Calculations with PBE+D3(BJ) in VASP are used to establish the biaxial strain in the (0001) plane that gives MoS2 (R3m) a strain normal to the plane of 0.549 %, to within 0.050 %. Only the settings -1, -0.5, +0.5 and +1 % can be used for runs.

At +1 %, a value of -0.530 % is obtained. The current value being too low, the next setting is taken on the side indicated by the fact that a crystal that is stretched in a plane usually gets thinner across it. At -0.5 %, 0.257 % is found. On a straight line through the last two results the target lies near -1.06 %. This is approximated by -1 %, which gives 0.526 %. With this result inside the tolerance, the search is complete after three runs.